Sought: one of 10 crystals of three elements with a longitudinal speed of sound of 4.42 km/s, within 0.09 km/s. Candidates are calculated one at a time with HSEsol in the unnamed plane-wave code.

The mean atomic mass of each candidate is already known:

| candidate | structure | mean atomic mass (u) |
|---|---|---|
| SrNiF6 | R-3m | 32.5 |
| CuPd2Sn | P4/mmm | 98.8 |
| CdPb3Se4 | Pm-3m | 131.2 |
| InAuSn | half-Heusler | 143.5 |
| InNiSn | half-Heusler | 97.4 |
| Y3ZnN | Pm-3m | 69.2 |
| MgScCu2 | Heusler | 49.1 |
| HfZn3Ga3 | R-3m | 83.4 |
| Y3MgN | Pm-3m | 61.0 |
| InCuSn | half-Heusler | 99.0 |

For crystals of three elements, earlier results link a higher mean atomic mass to a lower longitudinal speed of sound in most cases. The choice follows this rule.

Starting with CdPb3Se4 gives a longitudinal speed of sound of 3.50 km/s. The result lies below the target, so InNiSn is tried next, as its mean atomic mass is lower (97.4 u). It gives 4.45 km/s. This is within the tolerance, and the search stops at this crystal after two runs.